# Finding the pressure that gives InCuO (C2/c) a target lattice parameter a

Runs with r2SCAN in VASP 6.6.1 are to find the pressure at which the lattice parameter a of InCuO (C2/c) is 6.850 Å, within 0.020 Å. The settings are limited to 0, 2.5, 5 and 10 GPa.

Start at 10 GPa, giving 6.520 Å. Value too low. Because pressure usually shortens the lattice parameters, the search moves to 5 GPa. Result: 6.756 Å. The last two points, joined by a straight line, give about 3.0 GPa. Closest available is 2.5 GPa, giving 6.861 Å. The target of 6.850 Å is met within tolerance, so the search stops here.